Which of the crystals of space group Imm2 has the wanted band gap

Candidates: 17 crystals of space group Imm2. Wanted: a band gap of 1.10 eV, tolerance 0.06 eV. The band gap is computed candidate by candidate with SCAN in VASP. Structures come from an earlier relaxation with PBEsol.

Candidates and their known mean atomic mass:

| candidate | mean atomic mass (u) |
|---|---|
| HfMo4CN4 | 63.03 |
| CrOsW2O12 | 50.12 |
| B3P2N | 18.06 |
| Al2Ga2InSb5 | 91.70 |
| ZnCd2SeS2 | 72.22 |
| SiGeSn2O8 | 38.84 |
| Nb4SiGe2Sn3 | 90.11 |
| YScInN3 | 48.45 |
| Al3AsPN | 33.47 |
| Al2GaSb3 | 81.49 |
| Cd2HgSeS2 | 94.75 |
| Si3GeSn2 | 65.72 |
| BaSrPb2O6 | 73.53 |
| YScAlN3 | 33.81 |
| GeSb2Te2Se2 | 104.18 |
| YScGaN3 | 40.93 |
| ZrHfW2Mo2 | 138.22 |

Known trend for crystals of space group Imm2: as mean atomic mass rises, band gap mostly falls. The choice of candidates follows this. Starting candidate: ZnCd2SeS2, with 1.56 eV. The result is above the target. Al2Ga2InSb5 has a higher mean atomic mass (91.70 u) and is tried next. It gives 0.42 eV. Drawing a straight line through the last two results gives a mean atomic mass of about 80.08 u. Al2GaSb3, at 81.49 u, is the nearest candidate left. Its result is 1.08 eV. This is the crystal that was looked for. The search ends here.